One of 14 crystals of space group I4mm is to be found whose minimum direct gap is 1.97 eV, to within 0.10 eV. PBEsol calculations in FLEUR treat one candidate at a time.

For all candidates, the mean atomic mass is already available:

| candidate | mean atomic mass (u) |
|---|---|
| ScAlGaN3 | 30.61 |
| Sc3AlInN5 | 34.67 |
| LuMgAlO4 | 41.46 |
| ScBiTeO2 | 82.71 |
| Li2TaNbO6 | 38.37 |
| Sc3GaInN5 | 38.94 |
| LuMgScO4 | 44.03 |
| YScAlN3 | 33.81 |
| TiSnPb2O6 | 67.70 |
| LuYMgO4 | 50.31 |
| ZrTiPb2O6 | 64.95 |
| LaLuMgO4 | 57.45 |
| YAlInN3 | 45.45 |
| YScGaN3 | 40.93 |

Since earlier results for crystals of space group I4mm mostly pair a higher mean atomic mass with a larger minimum direct gap, the search is guided by the mean atomic mass. For TiSnPb2O6, the first candidate, the minimum direct gap is 2.62 eV. To lower the result, the next crystal has a lower mean atomic mass: ZrTiPb2O6, 64.95 u, giving 2.59 eV. Since the value is too high, the next candidate has a lower mean atomic mass: LaLuMgO4, with 57.45 u. Result: 2.96 eV. Here the rule of thumb fails: LaLuMgO4 moved the result away from the target. Mean atomic mass is not the whole story. The search goes on. Since the value is too high, the next candidate has a lower mean atomic mass: LuMgScO4, with 44.03 u. Result: 3.03 eV. Against the rule of thumb, the result for LuMgScO4 lies further from the target. Mean atomic mass alone does not decide the outcome, and the search goes on. To lower the result, the next crystal has a lower mean atomic mass: ScAlGaN3, 30.61 u, giving 0.74 eV. Linear estimate from the last two results: mean atomic mass about 37.82 u. The nearest remaining candidate, Li2TaNbO6 at 38.37 u, gives 1.98 eV. With this result the target 1.97 eV is met, and this crystal is the answer.